Target: a surface energy of 0.474 J/m², tolerance 0.070 J/m², among 15 films with (11-20) faces. The calculations use PET-OMat-S in UPET and treat one candidate at a time. From earlier calculations, the candidates have the following mean nearest-neighbour distances:

| candidate | crystal structure | film | mean nearest-neighbour distance (Å) |
|---|---|---|---|
| MgZnTe2(11-20) | R3m | 8.8 Å | 2.674 |
| Cu3Ag2BrCl4(11-20) | R3m | 5.9 Å | 2.321 |
| ZrHfSe4(11-20) | R-3m | 9.9 Å | 2.636 |
| GaAlP2(11-20) | P3m1 | 7.8 Å | 2.341 |
| SiSnC2(11-20) | P6_3mc | 5.0 Å | 1.848 |
| TiCrSb2(11-20) | P-3m1 | 8.1 Å | 2.711 |
| Li2ICl(11-20) | R-3m | 10.0 Å | 2.542 |
| Al2Ga2PdGe(11-20) | R3m | 6.4 Å | 2.559 |
| Mg4Se3S(11-20) | R3m | 10.3 Å | 2.500 |
| Al2GaP3(11-20) | P3m1 | 7.7 Å | 2.349 |
| Ni2PtSi4(11-20) | R-3m | 3.7 Å | 2.262 |
| MoSiC2(11-20) | R3m | 7.8 Å | 1.885 |
| SnC(11-20) | P3m1 | 5.3 Å | 1.897 |
| FeCoSi4(11-20) | R-3m | 5.7 Å | 2.297 |
| InAlSb2(11-20) | R3m | 6.7 Å | 2.732 |

The choice follows a trend seen in earlier results for films with (11-20) faces. Those with a larger mean nearest-neighbour distance mostly have a lower surface energy. For GaAlP2(11-20), the first candidate, the calculation gives 0.732 J/m². Since the value is too high, we choose Mg4Se3S(11-20), whose mean nearest-neighbour distance is larger at 2.500 Å. Its result is 0.459 J/m². That is within the tolerance, so this crystal is the one sought. The search stops here.